## Search over biaxial strain in the (111) plane for a prescribed mean nearest-neighbour distance of BaSnO3 (cubic perovskite)

The question is at which biaxial strain in the (111) plane the mean nearest-neighbour distance of BaSnO3 (cubic perovskite) equals 2.220 Å, to within 0.002 Å. It is answered by PET-OMAD-S calculations carried out in UPET. Runs are available only at the following settings: -2, -1, 0, +1 and +2 %.

First run: setting 0 %, result 2.234 Å. The current result is too high. It is known that stretching a crystal usually moves its atoms apart. Accordingly, -2 % is chosen next. Result: 2.208 Å.

A straight line through the last two runs reaches the target at about -1.1 %. The nearest available setting is -1 %, which gives 2.221 Å. This value lies within the tolerance around the target of 2.220 Å, so the search stops here.